Goal: find the thickness of a film with (11-20) faces at which BeCdTeSe (P3m1) has an electron affinity of 3.856 eV (±0.009 eV). All runs used PBE in VASP. Runs are only available at 6.2, 8.3, 10.4 and 12.5 Å.

A first run at 6.2 Å gives 3.740 eV. 10.4 Å comes next, because the first run sat at the limit of the settings and fell short, leaving only one side. It gives 3.860 eV. That meets the target of 3.856 eV within the tolerance, so no further runs are needed.